## Screening of crystals of space group Pmm2 that contain nickel for a prescribed density of states near the Fermi level

The density of states near the Fermi level is calculated with PBE in the unnamed code for one candidate at a time, until one of 17 crystals of space group Pmm2 that contain nickel gives 0.897 states/eV per atom within 0.020 states/eV per atom. From previous calculations, the volume per atom is available for each candidate. These values are given below.

| candidate | volume per atom (Å³) |
|---|---|
| NiCuAg4Sb2 | 17.94 |
| MnNi2Pt | 12.70 |
| In2NiCuAg4 | 17.18 |
| Ni3Ru3P4 | 13.05 |
| CoNiGe2 | 13.10 |
| NiCu5Sn2 | 14.27 |
| FeCo2Ni | 11.12 |
| NbCo2Ni | 12.54 |
| TaCo2Ni | 12.56 |
| CoNiSi2 | 11.46 |
| Ti3NiSi4 | 14.31 |
| In3Ni2Cu2Sn | 17.52 |
| CoNiSn2 | 16.77 |
| NiCuAg4Ge2 | 16.09 |
| MnCo2Ni | 11.08 |
| NiCuAg4Sn2 | 17.52 |
| MnFeCo2Ni4 | 11.22 |

For crystals of space group Pmm2 that contain nickel, earlier calculations indicate that the density of states near the Fermi level is mostly lower where the volume per atom is larger. Candidates are selected with this in mind.

First, NiCuAg4Sb2 is calculated. Its density of states near the Fermi level is 0.364 states/eV per atom.

Since the value is too low, CoNiGe2 is calculated next for its smaller volume per atom of 13.10 Å³. The result is 0.469 states/eV per atom.

Too low. A smaller volume per atom is chosen next, that of MnCo2Ni (11.08 Å³), which yields 1.471 states/eV per atom.

The linear estimate based on the last two results is a volume per atom of 12.24 Å³. NbCo2Ni, with 12.54 Å³, is the closest candidate left, and 0.899 states/eV per atom is obtained.

The crystal sought is thus identified after four runs.